The task here is to find the share of Sn replaced by Pb that brings the density of Sn (I4_1/amd) to 8.512 g/cm³, with a tolerance of 0.200 g/cm³. The answer comes from calculations with MS2 using VASP. Calculations are available only at the following settings: 0, 25, 50, 75 and 100 %.

We start at 0 % and obtain 7.402 g/cm³. Since the first run already sat at one end of the range of settings and its value was too low, the remaining candidates all lie on one side of it. Of these, 25 % comes next, and it gives 8.413 g/cm³. The result lies within the tolerance, so no further runs are needed.